Calculations with PBE in FLEUR search 8 crystals of space group P6/mmm for a density of states near the Fermi level of 0.775 states/eV per atom, within 0.020 states/eV per atom. One candidate is calculated at a time. Structure relaxation was done earlier, with LDA.

The table below gives the known mean atomic mass of every candidate.

```
candidate  mean atomic mass (u)
Hf                       178.49
Ti                        47.87
Ta                       180.95
Zr                        91.22
LaGe2                     94.72
CaGe2                     61.78
YGe2                      78.06
SrGe2                     77.63
```

For crystals of space group P6/mmm, earlier results link a higher mean atomic mass with a higher density of states near the Fermi level in most cases. The choice of the next candidate followed this rule.

The search starts with Ta. The result is 1.024 states/eV per atom. The result is too high. The next crystal, LaGe2, has a lower mean atomic mass of 94.72 u. It yields 0.710 states/eV per atom. The result is below the target. So the next candidate has a higher mean atomic mass: Hf, at 178.49 u. It gives 0.766 states/eV per atom. This crystal is the one sought. The search needed three runs in total.